My goal was to find, among 8 crystals of space group R-3c, one whose formation energy comes to -0.48 eV/atom within 0.02 eV/atom. I ran PET-OMat-S calculations in UPET for one candidate at a time.

Earlier calculations give the volume per atom for each candidate, as follows:

<table>
<tr><th>candidate</th><th>volume per atom (Å³)</th></tr>
<tr><td>Ga2S3</td><td>18.77</td></tr>
<tr><td>Al2S3</td><td>17.54</td></tr>
<tr><td>Al5Mo</td><td>15.42</td></tr>
<tr><td>TaAl5</td><td>16.39</td></tr>
<tr><td>LaWAs3</td><td>23.02</td></tr>
<tr><td>In2S3</td><td>22.93</td></tr>
<tr><td>Fe3C</td><td>10.07</td></tr>
<tr><td>Al5Cu</td><td>15.63</td></tr>
</table>

The choice was guided by earlier results on crystals of space group R-3c: those with a larger volume per atom mostly have a lower formation energy. The first crystal I calculated was Al5Mo, which gave -0.24 eV/atom. The result exceeded the target, and a candidate with a larger volume per atom was chosen, Ga2S3 at 18.77 Å³. This gave -0.48 eV/atom. So this is the crystal I was looking for, and I stopped after two runs.